One candidate at a time, PBEsol runs in VASP look for a crystal among 15 crystals of three elements with a Young's modulus of 250.9 GPa, within 10.0 GPa.

The mean nearest-neighbour distance of every candidate is known from earlier calculations and listed below.

```
candidate  structure  mean nearest-neighbour distance (Å)
Y3AlN4         Pm-3m                                 2.37
YCo2Si2       I4/mmm                                 2.39
Lu3MgO         Pm-3m                                 2.52
WSiC2            R3m                                 1.93
WSi3C4          P3m1                                 1.90
LuTaO4            Pc                                 1.96
Hf3NbC4        Pm-3m                                 2.28
Ca3SnO         Pm-3m                                 2.59
AlAgSe2         R-3m                                 2.47
Na2TiO3         Immm                                 2.06
CsMg4P3       P4/mmm                                 2.71
Zn4Te3Se        Amm2                                 2.54
SrHgO2          R-3m                                 2.11
ScAl5N6         P3m1                                 1.91
CdTiO3           R-3                                 1.95
```

Since a larger mean nearest-neighbour distance has mostly meant a lower Young's modulus for crystals of three elements in earlier results, the next candidate is picked by its mean nearest-neighbour distance.

First up is Y3AlN4, at 308.9 GPa. This is too high. The next candidate should have a larger mean nearest-neighbour distance. Lu3MgO, at 2.52 Å, gives 137.9 GPa. Linear estimate: a mean nearest-neighbour distance of about 2.42 Å. Nearest remaining candidate YCo2Si2 (2.39 Å), result 250.5 GPa. The result meets the target of 250.9 GPa, which ends the search with this crystal.